# The volume per atom of Zr3Hf3SiC2N3 (Cm) as the biaxial strain in the (001) plane is varied

At which biaxial strain in the (001) plane does the volume per atom of Zr3Hf3SiC2N3 (Cm) come to 13.634 Å³, within 0.030 Å³? We answered this with PET-OMat-S calculations in UPET. Only -0.8, 0, +0.8 and +1.6 % are available as settings for the runs.

We started at +0.8 %. This gives 13.583 Å³. It is known that stretching a crystal usually gives it more volume. The result so far was too low, so the next setting was +1.6 %. This gave 13.718 Å³. Neither +0.8 % nor +1.6 % gives a result within the tolerance, although the two settings are neighbours and the target of 13.634 Å³ lies between their results. The best result is 13.583 Å³, for +0.8 %. A straight line through both results reaches the target at roughly +1.10 %.